This entry seeks a crystal with a Young's modulus of 209.3 GPa, within 7.0 GPa, among 9 crystals of four elements. Each candidate is calculated in turn with r2SCAN, using the unnamed plane-wave code.

Values of the mean nearest-neighbour distance from earlier calculations are given for each candidate in the table below.

| candidate | mean nearest-neighbour distance (Å) |
|---|---|
| LuNbGe2O8 (I-4m2) | 1.8096 |
| Sc4Au4GeSn3 (P-43m) | 2.7567 |
| AlIn3Sb3As (R3m) | 2.6473 |
| AlInAu2O4 (R-3m) | 2.0513 |
| Y2Sc5GaN8 (P4/mmm) | 2.2207 |
| In2CuBiSe2 (I-4m2) | 2.6049 |
| K2AlInTe4 (I-42m) | 2.9161 |
| InAgTeSe (P1) | 2.7860 |
| ZrTiPb2O6 (R3m) | 2.0527 |

Among crystals of four elements, a larger mean nearest-neighbour distance has mostly gone with a lower Young's modulus in earlier results, and the choice is guided by this. K2AlInTe4 is taken first. Its Young's modulus is 31.0 GPa. With the result below the target, Y2Sc5GaN8 follows, having a mean nearest-neighbour distance of 2.2207 Å, which is smaller. Its result is 339.4 GPa. Linear estimation from the last two results points to a mean nearest-neighbour distance near 2.5141 Å. In2CuBiSe2, whose mean nearest-neighbour distance is 2.6049 Å, is the closest left, and it gives 47.9 GPa. The mean nearest-neighbour distance of the wanted crystal should lie between 2.2207 Å and 2.6049 Å, on the evidence of the results so far and the rule behind the search. No untried candidate is to be found there, so the search stopped after three runs. The nearest result was 339.4 GPa, for Y2Sc5GaN8.